The aim is a strain normal to the plane of -0.05 % for Li6BiP (P-6m2), within 0.01 %, by changing the biaxial strain in the (0001) plane. Each setting was calculated with PBE, using GPAW. Since the calculations can only be done at -1.5, -0.75, +0.75 and +1.5 %, the question really comes down to which of these settings gets closest.

At -0.75 %, the starting point, the result is 0.05 %. The current result is too high, and a crystal that is stretched in a plane usually gets thinner across it. Putting those two together, the next setting to try was +0.75 %. It gave -0.05 %. This result is within the tolerance, which ends the search.